The task is to find, among 8 crystals of space group Amm2, one with an effective hole mass of 1.5 mₑ ± 0.1 mₑ. Candidates are calculated one after another with LDA in VASP 6.6.1. The following values of band gap come from earlier calculations on the candidates.

```
candidate   band gap (eV)
KNa5S6                0.7
RbNa5S6               0.7
LiYS2O8               4.9
Ga3InAs2P2            0.5
Al4AsP3               1.2
SrZr2PbO6             3.6
CsNa5S6               0.7
TaNbAg2O6             1.1
```

A guide for the search comes from earlier results for crystals of space group Amm2. Within this group, a larger band gap mostly goes with a larger effective hole mass.

Ga3InAs2P2 is calculated first, and its effective hole mass is 0.1 mₑ. The value is too low, so the search turns to a larger band gap: SrZr2PbO6, at 3.6 eV, gives 1.5 mₑ. This value satisfies the tolerance, and the search among the crystals stops with this one.